The question was which of 14 films that contain oxygen had an ionisation energy of 8.009 eV, within 0.200 eV. We calculated the ionisation energy one candidate at a time, with AM05 in SIESTA. The table below gave the mean nearest-neighbour distance for every candidate, taken from earlier calculations.

| candidate | crystal structure | film | mean nearest-neighbour distance (Å) |
|---|---|---|---|
| HfO2(110) | I4_1/amd | 4.2 Å | 1.952 |
| RbLaO2(11-20) | R-3m | 5.6 Å | 2.455 |
| Ta2O5(010) | Cmmm | 13.1 Å | 1.927 |
| AgAsO2(001) | C2 | 18.9 Å | 1.925 |
| RbReO4(001) | I4_1/a | 13.0 Å | 1.947 |
| Ga3InO6(100) | – | 12 Å, In at the surface | 1.898 |
| Ta2ZnO6(001) | P4_2/mnm | 4.6 Å | 1.847 |
| ZrHfO4(001) | P2_1 | 10.5 Å | 2.021 |
| GeO2(0001) | P3_221 | 9.5 Å | 1.763 |
| TiSnO4(100) | I-4m2 | 5.8 Å | 1.930 |
| LaLuO3(11-20) | P3m1 | 5.6 Å | 2.166 |
| BaO(110) | rock salt | 7.8 Å | 2.475 |
| Ga2O3(100) | – | 12 Å, Ga at the surface | 1.881 |
| NbCuO3(100) | C2/m | 7.6 Å | 1.844 |

Earlier results for films that contain oxygen showed that those with a larger mean nearest-neighbour distance mostly had a lower ionisation energy. We used that to guide the choice. We started with LaLuO3(11-20), which gave 3.643 eV. Since the result was below the target, we moved to a smaller mean nearest-neighbour distance and took GeO2(0001) (1.763 Å), which gave 8.127 eV. That matched 8.009 eV, which made this the crystal we had been after.